Searching among crystals of space group P3m1 for a crystal with a chosen maximum zone-centre phonon frequency without LO shift

Which of 10 crystals of space group P3m1 has a maximum zone-centre phonon frequency without LO shift of 355.2 cm⁻¹, to within 20.0 cm⁻¹? The maximum zone-centre phonon frequency without LO shift is calculated for one candidate after another with GFN1-xTB in tblite. Each candidate's volume per atom, taken from earlier calculations, appears in the following table.

```
candidate   volume per atom (Å³)
NbSi3Ge2C2                 15.31
SnC7                        7.47
Al6SbAs2P3                 22.03
Si5Ge3C4                   15.73
Ge11Pb                     25.55
Al2GaInP4                  22.83
In4SbP3                    28.27
Si3Sn13                    31.78
Si6Ge7Sn2C                 22.48
Si7Ge5                     22.91
```

Guiding the choice is a rule from earlier results for crystals of space group P3m1: as volume per atom rises, maximum zone-centre phonon frequency without LO shift mostly falls.

The first candidate is SnC7, with a maximum zone-centre phonon frequency without LO shift of 1226.1 cm⁻¹. Too high. Next is In4SbP3, whose volume per atom of 28.27 Å³ is larger, with a result of 339.6 cm⁻¹. The search is complete after two runs, since this crystal meets the target.